# Target formation energy: a search through crystals that contain tellurium

Calculations with MACE-MPA-0+D3(BJ) in MACE were run on 13 crystals that contain tellurium, one at a time, to find one whose formation energy reached -0.1747 eV/atom within 0.0200 eV/atom. Listed below is the mean atomic mass of each candidate, known in advance.

| candidate | mean atomic mass (u) |
|---|---|
| BiSbTe2 (P3m1) | 146.5 |
| ZnBe3Te3S (R3m) | 63.4 |
| LiAlCd2Te4 (I-42m) | 96.1 |
| Ga2TeSe (P-3m1) | 86.5 |
| Zn3Cd2HgTe6 (P3m1) | 115.6 |
| Zn3Te2S (Cmc2_1) | 80.6 |
| K2LaYTe4 (C2/m) | 102.1 |
| Mg5CdTe5Se (Cm) | 79.2 |
| BiSb3Te6 (Cm) | 134.0 |
| Mo2TeSe3 (Imm2) | 92.7 |
| ZnTe (wurtzite) | 96.5 |
| Sb4Te3S3 (C2/m) | 96.6 |
| Ag2TeO3 (Pma2) | 65.2 |

Among crystals that contain tellurium, a higher mean atomic mass had mostly gone with a higher formation energy in earlier results. The search was steered by this.

A first calculation on Zn3Cd2HgTe6 gave a formation energy of -0.3082 eV/atom. To bring the value up toward the target, a higher mean atomic mass was tried: BiSb3Te6, at 134.0 u, which gave -0.1697 eV/atom. The value fell within the tolerance, so the search ended with this crystal.